Using MACE-MPA-0+D3(BJ) in MACE, we look for the share of P replaced by As at which GaIn5P6 (Pm) has a density of 4.620 g/cm³, give or take 0.040 g/cm³. Runs are limited to 0, 33.3, 50, 83.3 and 100 %, and no other setting can be chosen.

The search begins with a run at 83.3 %, which gives 5.334 g/cm³. The result lies above the target. A second run at 100 % is needed to find the direction, and it gives 5.447 g/cm³. The last step went the wrong way, so the next run is at 50 %, on the other side. It gives 5.067 g/cm³. That step helped but did not reach the target. A run further on, at 33.3 %, gives 4.915 g/cm³. A linear estimate based on the last two runs points to about 1 %. At 0 %, the closest setting available, we obtain 4.593 g/cm³. That is close enough: 4.593 g/cm³ at 0 %. The search is finished after five runs.